Which of 9 crystals that contain bismuth has a transverse speed of sound of 2.62 km/s, to within 0.04 km/s? The transverse speed of sound is calculated for one candidate after another with LDA in SIESTA. The table gives the known mean atomic mass of every candidate.

| candidate | structure | mean atomic mass (u) |
|---|---|---|
| GaInBiAs | R3m | 117.11 |
| YNiBi | half-Heusler | 118.86 |
| In2BiP | P-4m2 | 117.40 |
| InBi | zinc blende | 161.90 |
| TiBiO3 | cubic perovskite | 60.97 |
| NaBiO3 | R3c | 55.99 |
| BiSbSe3 | C2/m | 113.53 |
| YPtBi | half-Heusler | 164.32 |
| SrMg2Bi2 | P-3m1 | 110.84 |

For crystals that contain bismuth, earlier results indicate that transverse speed of sound mostly falls where mean atomic mass is higher. The search uses this to pick candidates.

The search begins with InBi, which gives 1.48 km/s. Too low. Next is TiBiO3, whose mean atomic mass of 60.97 u is lower, with a result of 2.53 km/s. The value lies below the target. A candidate with a lower mean atomic mass is needed. NaBiO3, at 55.99 u, gives 2.76 km/s. After three runs, the search has not found the wanted crystal. The results so far, together with the rule that guided the search, place its mean atomic mass between 55.99 u and 60.97 u, yet none of the untried candidates falls in that range. The closest result came from TiBiO3, with 2.53 km/s.